# Adjustment of share of S replaced by Se to reach a chosen lattice parameter a for InS (R-3m)

This section determines the share of S replaced by Se at which the lattice parameter a of InS (R-3m) reaches 3.9770 Å, within 0.0080 Å. The answer is obtained from MACE-MPA-0+D3(BJ) calculations in MACE. The available runs are restricted to the settings 0, 12.5, 62.5, 87.5 and 100 %.

The first run, at 12.5 %, gives 3.8919 Å. The result lies below the target. To establish the direction, a second calculation is carried out at 87.5 %, which yields 4.0096 Å.

From the last two runs, a linear estimate puts the target at approximately 67 %. The next run is therefore at 62.5 %, the nearest setting available, and gives 3.9727 Å. The result agrees with the target of 3.9770 Å within the tolerance, so no further run is needed.

Listed in chronological order, the runs were as follows.

| share replaced (%) | a (Å) |
|---|---|
| 12.5 | 3.8919 |
| 87.5 | 4.0096 |
| 62.5 | 3.9727 |